We search for the pressure that gives AlB2N3 (Cm) a lattice parameter c of 3.0588 Å within 0.0060 Å. The lattice parameter c is calculated with r2SCAN+rVV10 in VASP. Only the settings 0, 3, 6 and 12 GPa are available for calculation.

The search starts at 0 GPa, which gives 3.1804 Å. The search has so far given a value that is too high. We used the fact that pressure usually shortens the lattice parameters to choose the next setting. That setting is 3 GPa. The result is 3.1455 Å. The last two runs, joined by a straight line, point to about 10.5 GPa. The closest available setting, 12 GPa, gives 3.0565 Å. The deviation from 3.0588 Å is within the tolerance. In total, the search took three runs.